# Searching crystals with the rock-salt structure for a target density

We screened 12 crystals with the rock-salt structure for a density of 5.82 g/cm³, within 0.20 g/cm³, by calculating one candidate at a time with PBE in GPAW.

The table below gives the known mean atomic mass of each candidate.

```
candidate  mean atomic mass (u)
CsBr                     106.41
HgS                      116.33
YSe                       83.94
BiSb                     165.37
SrSe                      83.30
SnTe                     123.16
InAs                      94.87
LaSe                     108.94
TiN                       30.94
GeSb                      97.19
ScSe                      61.96
SiSn                      73.40
```

Candidates were chosen according to earlier findings for crystals with the rock-salt structure, in which a higher mean atomic mass mostly accompanied a higher density. For SnTe, calculated first, the density came out as 6.25 g/cm³. The result exceeded the target, so a candidate with a lower mean atomic mass was calculated next. For HgS, with 116.33 u, the result was 8.91 g/cm³. The calculation for HgS departed from the rule of thumb and moved the result away from the target, showing that more than the mean atomic mass mattered. We continued the search. To lower the result, we selected ScSe, whose mean atomic mass of 61.96 u was lower, and obtained 5.03 g/cm³. The last two results, joined by a straight line, pointed to a mean atomic mass of about 73.03 u. Among those left, SiSn was closest at 73.40 u, and it gave 5.41 g/cm³. A linear estimate from the last two results indicated a mean atomic mass of about 85.74 u. The nearest remaining candidate, YSe (83.94 u), yielded 5.82 g/cm³. This crystal was accordingly the one sought, and no further candidates were examined after five runs.